Among 11 crystals that contain scandium, I looked for one with a bulk modulus of 50 GPa to within 5 GPa, running PET-OMat-S in UPET 0.3.1 on one candidate after the other. Earlier calculations give the volume per atom for every candidate, listed below.

| candidate | structure | volume per atom (Å³) |
|---|---|---|
| Y6ScAlN8 | C2/m | 13.58 |
| CaScGa8 | C2/m | 19.93 |
| Sc2AlBP4 | Cm | 19.29 |
| Y2Sc5InN8 | Pm | 12.52 |
| ScPdSb | half-Heusler | 21.64 |
| ScTlAg2S4 | I-4 | 25.41 |
| ScZrPd4 | F-43m | 17.48 |
| ScAl4Ga3N8 | R-3m | 9.33 |
| Sc2Mn2N3Cl3 | P-6m2 | 16.28 |
| ScInN2 | Cmmm | 12.29 |
| YScGa2N4 | Pm | 13.95 |

The choice follows a trend seen in earlier results for crystals that contain scandium: those with a larger volume per atom mostly have a lower bulk modulus.

1. For ScAl4Ga3N8, the first candidate, the result is 213 GPa.
2. That is too high, so the next pick has a larger volume per atom: ScPdSb, with 21.64 Å³. It gives 102 GPa.
3. The last result lies above the target. Going to a larger volume per atom, the choice is ScTlAg2S4 with 25.41 Å³, giving 51 GPa.

That matches the target within the tolerance, so the search stops with this crystal.